Selecting among films that contain strontium by ionisation energy

Which of 14 films that contain strontium has an ionisation energy of 4.49 eV, within 0.10 eV? To answer this, the candidates are calculated one at a time with HSE06@PBE in GPAW. The crystal structures had been relaxed with PBEsol before these calculations.

For each candidate, the band gap is already known from earlier calculations. The following table gives these values.

```
candidate        crystal structure                    film  band gap (eV)
SrPbF4(11-20)                 R-3m                   8.3 Å            6.1
SrSe(110)                rock salt                  19.7 Å            2.7
SrCO3(001)                    Pnma                  16.8 Å            5.2
BaSrS2(110)                      –  8 Å, Ba at the surface            3.0
Sr2MgH5I(10-10)                  –   9 Å, I at the surface            3.0
Sr3GaN3(0001)               P6_3/m                  13.4 Å            1.6
SrS(001)                 rock salt                  14.9 Å            3.5
SrCaSn(010)                   Pnma                  10.3 Å            0.6
SrSiN2(010)                 P2_1/c                  10.9 Å            3.2
SrSO3(010)                  P2_1/m                  15.7 Å            5.5
SrCl2(111)                fluorite                  16.0 Å            6.6
Sr3AlN3(0001)               P6_3/m                  13.3 Å            1.5
CsSrBr3(100)                  Pnma                   8.4 Å            5.4
SrSnO2(010)                 P2_1/m                   6.6 Å            3.0
```

For films that contain strontium, a larger band gap mostly goes with a higher ionisation energy. The search uses this as a guide. The search begins with SrCaSn(010), which gives 3.08 eV. The result is too low. The next candidate is BaSrS2(110), with a larger band gap of 3.0 eV. It gives 4.22 eV. By a linear estimate, the target needs a band gap of about 3.6 eV. Among the remaining crystals, SrS(001) is closest (3.5 eV). It gives 5.26 eV. Since this is too high, SrSiN2(010) is chosen next. Its band gap, 3.2 eV, is smaller. It gives 4.45 eV. The value is close enough to 4.49 eV. This crystal is therefore the answer.